The task is to pick, from 10 crystals that contain palladium, a crystal whose transverse speed of sound is 1.6 km/s, give or take 0.1 km/s. Each candidate is calculated in turn with SevenNet-l3i5, using SevenNet 0.13.0.

For each candidate, the mean atomic mass is already available. The table below lists it.

| candidate | structure | mean atomic mass (u) |
|---|---|---|
| Pd4SiGe | Pmc2_1 | 87.73 |
| Sr2PdSe3 | Immm | 86.43 |
| NiPd2Pt2Ge | Pmmm | 122.39 |
| PdRuSi2 | Pmc2_1 | 65.91 |
| Ti2NiPd3Ge3 | Amm2 | 76.84 |
| NiPd | Imma | 82.56 |
| La9Pd5Pt | P1 | 131.82 |
| FePdSi4 | R-3m | 45.77 |
| MnFe2Ni5Pd4 | Pmm2 | 73.81 |
| AuPd3 | Cu3Au type | 129.06 |

Among crystals that contain palladium, a higher mean atomic mass mostly goes together with a lower transverse speed of sound, as earlier results show. This gives us a useful hint for choosing the next candidate.

We begin the search with NiPd2Pt2Ge. The result is 1.4 km/s. Too low. So the next pick has a lower mean atomic mass. Pd4SiGe, with 87.73 u, gives 1.6 km/s. That is within the tolerance, which means we have found the crystal we wanted.